Which biaxial strain in the (001) plane gives CuPd3 (Cmmm) a density of 11.40 g/cm³, within 0.01 g/cm³? To find out, we calculate the density with MEAM in LAMMPS at several settings. We can carry out runs at -1.6, -0.8, 0, +0.8 and +1.6 % and at no other settings.

The search opens with a run at 0 %, which gives 11.48 g/cm³. So far the value is too high. Physics gives a clear hint here: stretching a crystal usually lowers its density. Following that hint, we move to +0.8 % and obtain 11.40 g/cm³. That is close enough to the target of 11.40 g/cm³, so we stop.